Among 14 films with (001) faces, one is sought whose ionisation energy equals 5.7 eV, to within 0.1 eV. Candidates are calculated one after another with HSE06@PBE, using GPAW. The atomic positions and cell shapes were taken from earlier relaxations carried out with PBE.

For each candidate the band gap is known from prior calculations, as set out below.

\begin{tabular}{lrrr}
\hline
candidate & crystal structure & film & band gap (eV) \\
\hline
SnF2(001) & P4\_12\_12 & 10.6 Å & 4.4 \\
Si(001) & diamond & 13.7 Å, H-capped & 1.7 \\
BaAg2SnS4(001) & I222 & 12.5 Å & 1.9 \\
MgSiO3(001) & – & 7 Å, O at the surface & 5.0 \\
PbS(001) & rock salt & 12.1 Å & 1.8 \\
PbSeO3(001) & P2\_1/m & 12.8 Å & 4.5 \\
ZrO2(001) & I4\_1/amd & 8.1 Å & 5.2 \\
YNbO4(001) & P2/c & 5.3 Å & 6.0 \\
PbF2(001) & Pnma & 3.9 Å & 5.7 \\
MgGeO3(001) & C2/c & 7.7 Å & 3.5 \\
LiAlO2(001) & P4\_12\_12 & 4.7 Å & 5.1 \\
BiAsO4(001) & I4\_1/a & 11.9 Å & 3.8 \\
HfO2(001) & rutile & 19.4 Å & 5.3 \\
BaO2(001) & I4/mmm & 6.9 Å & 4.2 \\
\hline
\end{tabular}

Earlier results for films with (001) faces show that those with a larger band gap mostly have a higher ionisation energy, and this tendency guides the choice of candidates.

The first candidate is BiAsO4(001), and its ionisation energy comes out at 8.3 eV.

Since the value exceeds the target, the search turns to a crystal with a smaller band gap, namely Si(001) (1.7 eV). The result is 5.3 eV.

A linear estimate based on the last two calculations gives a band gap of approximately 2.0 eV. The search continues with BaAg2SnS4(001), whose band gap of 1.9 eV is the nearest available, and obtains 5.7 eV.

BaAg2SnS4(001) meets the target with a value of 5.7 eV. The search required three runs.